The strain normal to the plane of ZrRu (CsCl type) as a function of biaxial strain in the (001) plane

Goal: a strain normal to the plane of −1.9 % for ZrRu (CsCl type), within 0.2 %, by choice of biaxial strain in the (001) plane. The runs are done with PBEsol in VASP 6.6.1. The calculations can be set up for the following settings and no others: -3, -1.5, +1.5 and +3 %.

The search begins at −1.5 %, with a result of 1.2 %. It is known that a crystal that is stretched in a plane usually gets thinner across it. The value so far is too high, so the next run uses +3 %, with a result of −1.9 %. This meets the target of −1.9 % within the tolerance, and the search stops.